Looking for the shear strain between [0001] and [1-100] that gives CrFeAs2 (P-3m1) a mean nearest-neighbour distance of 2.3877 Å (within 0.0010 Å). Using PBEsol in VASP. Settings are limited to 0, +1.5, +3 and +4.5 %. Other values cannot be run.

At 0 % the value is 2.4075 Å.

Too high at the first run, which sat at the edge of the settings. So we can only go one way. The next run uses +1.5 %. Result: 2.3978 Å.

A line through the last two points hits the target near +3.1 %. Closest option is +3 %. Got 2.3878 Å.

That is within the tolerance. We stop here.